Calculations with LDA (VWN) in FLEUR MaX-R8.1 are made, candidate by candidate, to find which of 12 crystals that contain phosphorus reaches a minimum direct gap of 1.11 eV within 0.05 eV. Before these calculations, the structures were relaxed with r2SCAN.

The table below lists the known mean atomic mass of each candidate.

| candidate | mean atomic mass (u) |
|---|---|
| CsCdP (P4/nmm) | 92.10 |
| RuP2 (Pnnm) | 54.34 |
| HgP4 (P2_1/c) | 64.90 |
| Al4PN3 (Pm) | 22.62 |
| B4PN3 (Pm) | 14.53 |
| AlP (zinc blende) | 28.98 |
| Ga3InP4 (P-43m) | 55.99 |
| RbCdP (P4/nmm) | 76.28 |
| LaCdPO (R-3m) | 74.57 |
| Al4As3P (Pmm2) | 45.46 |
| GaBP2 (P3m1) | 35.62 |
| Ca4P2O (I4/mmm) | 34.04 |

Earlier results for crystals that contain phosphorus show that those with a higher mean atomic mass mostly have a smaller minimum direct gap. For crystals that contain phosphorus, this is used to guide the choice.

A value of 0.58 eV is calculated for the first candidate, HgP4. A lower mean atomic mass is sought because the last value is too low. The candidate Al4As3P (45.46 u) is taken and gives 1.32 eV. A straight line through the last two results puts the target at a mean atomic mass of about 50.98 u. Of the remaining candidates, RuP2 comes nearest (54.34 u) and gives 0.94 eV. In total, three runs were made. According to the results and the rule of the search, the mean atomic mass of the wanted crystal should lie between 45.46 u and 54.34 u. Since no untried candidate has a value in that range, the search is stopped. The nearest result was that of RuP2, 0.94 eV.